Calculations with PBEsol, performed in CP2K, are used to locate the biaxial strain in the (111) plane at which WO3 (ReO3 type) has a band gap of 0.437 eV, within 0.009 eV. Calculations are available only at the following settings: 0, +1.2, +2.4 and +3.6 %.

The first run, at +3.6 %, gives 0.416 eV.

The search began at the very edge of the available settings, and that first result fell short. The next step was therefore +1.2 %, and it produced 0.493 eV.

The two latest results, joined by a straight line, suggest about +2.9 %. At +2.4 %, the closest available value, the calculation gives 0.460 eV.

None of the available settings reproduces 0.437 eV within the tolerance. The two adjacent settings +2.4 % and +3.6 % give results on either side of it. The closest is +3.6 %, at 0.416 eV, while a straight line drawn between the two results crosses the target at approximately +3.0 %.